## A target ionisation energy among films that contain chlorine

The question is which of 10 films that contain chlorine has an ionisation energy of 5.22 eV, within 0.06 eV. The ionisation energy is calculated with LDA in SIESTA, one candidate at a time. The table below lists the mean nearest-neighbour distance of each candidate. These values come from earlier calculations.

| candidate | film | mean nearest-neighbour distance (Å) |
|---|---|---|
| Na3Ag2Cl5(001) | 14 Å, Ag at the surface | 2.665 |
| K2Na3Cl5(001) | 14 Å, K at the surface | 2.754 |
| CaCl2(001) | 10 Å, Ca at the surface | 2.632 |
| Sr2Ca3Cl10(001) | 10 Å, Sr at the surface | 2.693 |
| CsCl(110) | 14 Å, Cl at the surface | 3.377 |
| Ca3Mg2Cl10(001) | 10 Å, Mg at the surface | 2.491 |
| Cs5Br2Cl3(110) | 14 Å, Br at the surface | 3.432 |
| NaCl(001) | 14 Å, Na at the surface | 2.712 |
| AgCl(001) | 8 Å, Ag at the surface | 2.659 |
| KClO3(010) | 11 Å, O at the surface | 1.741 |

For films that contain chlorine, earlier data link mean nearest-neighbour distance and ionisation energy in opposite directions. A larger mean nearest-neighbour distance mostly comes with a lower ionisation energy. The search follows this link.

The first crystal tried is Na3Ag2Cl5(001), with an ionisation energy of 5.99 eV.

The value is too high. The next crystal, CsCl(110), has a larger mean nearest-neighbour distance of 3.377 Å. The result is 5.33 eV.

The result is above the target. The next candidate should have a larger mean nearest-neighbour distance. That is Cs5Br2Cl3(110), at 3.432 Å, which gives 5.20 eV.

The result is within the tolerance of the target. This crystal is the answer, found after three runs.